We want to find the biaxial strain in the (10-10) plane at which Ta2V3CN4 (P3m1) has an in-plane stress of 15.732 GPa, within 2.000 GPa. The runs are done with PBE, using VASP. We should keep in mind that runs can only be made at the following settings: -2.4, -1.2, +1.2 and +2.4 %.

At +1.2 %, the starting point, the result is 8.512 GPa. The value so far is too low. Since more stretching needs more tensile stress, the next setting should lie on the side this indicates, and so we take +2.4 %, which gives 16.088 GPa. That meets the tolerance, and we can stop after two runs.